Pressure as a route to a target density in LiVBrN (P-6m2)

For LiVBrN (P-6m2), we seek the pressure at which the density comes to 5.47 g/cm³ within 0.02 g/cm³, using PBE+D3(BJ) calculations in VASP. Calculations are available only at 0, 2, 4 and 6 GPa, so the answer must be chosen from these settings.

The search begins at 0 GPa with a value of 5.08 g/cm³. The value so far is too low. Since pressure raises the density, the next run uses 2 GPa, which gives 5.23 g/cm³.

A linear estimate from the last two results puts the target at about 5.2 GPa, so the run is made at 6 GPa, the closest setting available, and gives 5.46 g/cm³. With this result inside the tolerance, the search stops.

For reference, the runs described above are listed below in the order of execution.

```
pressure (GPa)	density (g/cm³)
0	5.08
2	5.23
6	5.46
```